# Adjustment of strain along [1-100] under uniaxial stress to reach a target volume per atom in V2GaC (P6_3/mmc)

The search concerns V2GaC (P6_3/mmc) and asks which strain along [1-100] under uniaxial stress brings its volume per atom to 11.795 Å³, within 0.007 Å³. The answer is obtained from r2SCAN calculations in the unnamed code. Calculations are available only at -1, -0.5, 0, +0.5 and +1 %.

At -1 %, the starting point, the calculation gives 11.714 Å³. Stretching a crystal usually gives it more volume, as is known. As the value so far is too low, the search continues with -0.5 %, which produces 11.747 Å³. The last two results, joined by a straight line, point to about +0.23 %. The nearest available setting is used, at 0 %, and gives 11.780 Å³. The last step moved the value in the right direction but not far enough. The next run is at +1 %, further along, and gives 11.846 Å³. The target is now bracketed by the runs at 0 % and +1 %. A run at +0.5 %, between these two settings, gives 11.813 Å³. The search ends without a setting that satisfies the tolerance. Settings 0 % and +0.5 % are neighbours, and the target of 11.795 Å³ lies between their results. Of these, 0 % comes closest, at 11.780 Å³. Interpolating linearly, the target would be reached near +0.23 %.